### CdSe (wurtzite): pressure required for a specified width of the top valence band

This search looks for the pressure that brings the width of the top valence band of CdSe (wurtzite) to 1.69 eV, to within 0.02 eV, using PBEsol calculations in the unnamed plane-wave code. The set of permitted settings is limited to -2, -1, 0, 0.9, 2.1, 4.5, 9, 15 and 22.5 GPa.

At 22.5 GPa, the first run yields 2.88 eV. With the first run at an end of the range and its value too high, only one direction is left to explore. The workflow continues with 9 GPa: 2.19 eV. The linear estimate from the last two runs is about -0.78 GPa. The run at -1 GPa, the closest available setting, gives 1.69 eV. That lies within the tolerance, which ends the search.